We seek a crystal with a band gap of 1.7 eV, within 0.1 eV, among 12 films that contain magnesium. Each candidate is calculated in turn with PBEsol, using VASP 6.6.1. For each candidate, earlier calculations provide the mean nearest-neighbour distance. They are summarised below.

| candidate | crystal structure | film | mean nearest-neighbour distance (Å) |
|---|---|---|---|
| Mg5Si5Sb2As8(11-20) | – | 10 Å, Sb at the surface | 2.400 |
| MgSb2(010) | P2_1/m | 6.1 Å | 2.874 |
| MgScPtSi(10-10) | P6_3mc | 7.5 Å | 2.568 |
| MgSnO2(010) | P2_1/m | 3.6 Å | 2.003 |
| MgHgTe2(11-20) | R3m | 9.2 Å | 2.756 |
| Mg4TeS3(11-20) | P3m1 | 10.4 Å | 2.443 |
| MgCd3Te2S2(11-20) | R3m | 8.7 Å | 2.566 |
| MgGaIn2(110) | I-4m2 | 6.6 Å | 3.038 |
| MgSnN2(11-20) | P3m1 | 5.1 Å | 2.006 |
| MgHg2Te2S(11-20) | P3m1 | 4.5 Å | 2.575 |
| MgTiO3(0001) | R-3 | 4.6 Å | 1.899 |
| MgCdSe2(010) | Pmn2_1 | 8.5 Å | 2.564 |

In films that contain magnesium, the band gap and the mean nearest-neighbour distance have mostly varied in opposite directions in earlier results. The search relies on this tendency when choosing candidates.

The calculation begins with Mg4TeS3(11-20) and yields 2.3 eV. The result is above the target. Moving to a larger mean nearest-neighbour distance leads to MgHg2Te2S(11-20), whose mean nearest-neighbour distance is 2.575 Å. The calculation gives 1.7 eV. With this result the sought crystal is found. The search is complete.